At which share of Ta replaced by Nb does the formation energy of Ta2Se3 (P2_1/m) reach −0.9152 eV/atom, within 0.0070 eV/atom? Calculations with PBEsol in VASP answer this. No settings other than 0, 25, 50, 75 and 100 % are available for runs.

Starting at 50 % gives −0.8563 eV/atom.

Too high. With one run the direction is unknown, so a second run is made at 100 %: −0.9192 eV/atom. This is within the tolerance. The search is complete after two runs.